To find out at which biaxial strain in the (001) plane the minimum direct gap of ZrHfO4 (I4_1/a) equals 4.09 eV to within 0.01 eV, a series of LDA calculations was run in Quantum ESPRESSO. For the structures, I used geometries that had been relaxed earlier with PBEsol. Only the settings -1, -0.5, 0, +0.5 and +1 % were available for the runs.

The search begins at 0 %, where the result is 4.22 eV. Since the value is too high and a single run cannot tell which direction to move in, a second run at -0.5 % was needed, and it gives 4.24 eV. Since the last change moved the value away from the target, I went to the other side instead, to +1 %, where the result is 4.09 eV. This value is sufficiently close to the target, and so no further runs were needed.